The density of Ru2Mo2P3C (P3m1) should come to 7.700 g/cm³ (tolerance 0.010 g/cm³). The biaxial strain in the (0001) plane is varied, and each setting is calculated with r2SCAN in VASP. The available settings are 0, +0.75, +1.5 and +2.25 %, and no others can be run.

Beginning with 0 %, the value comes out at 7.854 g/cm³. So far the value is too high. Known from physics: stretching a crystal usually lowers its density. Next run uses +0.75 % and gives 7.778 g/cm³.

Straight-line estimate: +1.52 %. The run at +1.5 %, nearest to it, yields 7.703 g/cm³. This meets the target of 7.700 g/cm³. Search ends.

Each run from the steps above appears here in sequence.

```
strain (%)  density (g/cm³)
0                     7.854
0.75                  7.778
1.5                   7.703
```